I want to know at which biaxial strain in the (100) plane the band gap of Si10GeSn (Cm) comes to 0.929 eV, within 0.010 eV. To find out, I run HSE06@PBE calculations in GPAW. All structures come from an earlier relaxation with r2SCAN. The settings at which I am able to carry out runs are -3, -2, -1 and 0 %.

At -3 % the calculation gives 0.770 eV. Since I began at an extreme setting and the value was too low, every remaining candidate lies on one side of it. I therefore move to -2 % and obtain 0.925 eV. With this I have reached 0.929 eV within the tolerance, after two runs in all.